Choosing the biaxial strain in the (0001) plane for a target band gap in CdSe (wurtzite)

Our goal here: a band gap of 0.452 eV for CdSe (wurtzite), within 0.005 eV, by choosing the right biaxial strain in the (0001) plane. All runs are done with PBEsol in Quantum ESPRESSO. Runs can only be done at the following settings: -3, -2, -1 and 0 %.

The first setting is 0 %, which gives 0.502 eV. The first run, at the outermost setting, gave a value that is too high. With that, the search can only move in one direction. Next comes -2 %, with a result of 0.454 eV. That falls within the tolerance, so the search is finished.